## K2PO3F (Pnma): lattice parameter a against share of K replaced by Cs

At what share of K replaced by Cs does the lattice parameter a of K2PO3F (Pnma) reach 7.96 Å, within 0.04 Å? To be settled by r2SCAN calculations in VASP 6.6.1. Calculations are limited to the settings 0, 50, 75 and 100 %.

Run 1, at 100 %, gives 8.34 Å. An end setting was used first and its value is too high. Only one side is left to search, and 50 % comes next, with 7.95 Å. Inside the tolerance, so search finished. Total: two runs. By interpolation between the runs, the setting for exactly 7.96 Å is about 51.3 %.